The goal is to find the biaxial strain in the (001) plane that gives YScGa4N6 (Cm) a minimum direct gap of 2.645 eV, within 0.040 eV. Calculations with PBE in VASP are used for this. Results can be computed for -2.4, -1.2, 0, +1.2 and +2.4 %, but not for any other setting.

The search begins at -1.2 %. Here the result is 2.816 eV.

So far the value is too high. A single run cannot show the direction. The next run is at 0 %. It gives 2.623 eV.

This is within the tolerance. The search is complete.